## Picking out a crystal with the right volume per atom from crystals that contain thallium

The task is to pick, from 9 crystals that contain thallium, a crystal whose volume per atom is 16.5 Å³, give or take 0.2 Å³. Each candidate is calculated in turn with PBE+U, using VASP.

We already know the mean atomic mass of every candidate. It is shown in the table below.

| candidate | mean atomic mass (u) |
|---|---|
| ZnCrTl2F7 (Ima2) | 59.9 |
| Li2V6TlO12 (P-3) | 34.1 |
| Mn3TlFe4O12 (C2/m) | 39.2 |
| TiTlCoO4 (Pnma) | 53.6 |
| NaTl2CoF6 (P-1) | 60.5 |
| Ba2MnTl2O6 (I4/mmm) | 75.9 |
| Hf2TlFeF11 (C2/m) | 55.1 |
| TlCo5F12 (Cmmm) | 40.4 |
| CsMnTlF6 (Imma) | 56.2 |

Earlier results for crystals that contain thallium show that those with a higher mean atomic mass mostly have a larger volume per atom as well. We can use this to guide our choice among the candidates.

1. We start with TlCo5F12, whose volume per atom comes out as 13.2 Å³.
2. Too low, so next comes Hf2TlFeF11 with a higher mean atomic mass of 55.1 u, giving 16.4 Å³.

This lies close enough to 16.5 Å³, so the search ends with this crystal after two runs.